The task is to find which of 13 crystals that contain chlorine has a Fermi velocity of 3.8 ×10⁵ m/s, within 0.2 ×10⁵ m/s. The Fermi velocity is calculated for one candidate at a time, with PBEsol in GPAW.

The table shows the volume per atom for each candidate. These values were obtained in earlier calculations.

| candidate | volume per atom (Å³) |
|---|---|
| Ni2NCl (P3m1) | 12.8 |
| Sn2NCl (P-4m2) | 20.9 |
| LaLuPCl (R3m) | 23.0 |
| Au2BiCl (R3m) | 26.2 |
| Fe2AsCl (P-6m2) | 15.5 |
| Hg2PCl (P3m1) | 28.0 |
| Au2PCl (R3m) | 21.8 |
| Au2BrCl (Amm2) | 21.0 |
| Ni2NCl (P-4m2) | 12.4 |
| YZrHCl (R3m) | 19.0 |
| LuYPCl (R3m) | 21.2 |
| BaHfPCl (R3m) | 24.0 |
| Co2NCl (P3m1) | 12.4 |

The choice of candidates is guided by earlier results. For crystals that contain chlorine, those with a larger volume per atom mostly have a higher Fermi velocity.

The search starts with LuYPCl. The result is 5.1 ×10⁵ m/s.

The result is too high. So the search turns to a smaller volume per atom. The choice is Fe2AsCl, at 15.5 Å³. Its result is 1.9 ×10⁵ m/s.

A straight line through the last two results puts the target at a volume per atom of about 18.9 Å³. Among the remaining candidates, YZrHCl comes nearest, at 19.0 Å³. It gives 1.5 ×10⁵ m/s.

The result for YZrHCl moved away from the target, against the rule of thumb. So the volume per atom is not all that counts. The search goes on. Being below the target, the result points to a crystal with a larger volume per atom. For Au2BrCl, with 21.0 Å³, the calculation gives 3.7 ×10⁵ m/s.

The tolerance is met. The search ends after four runs.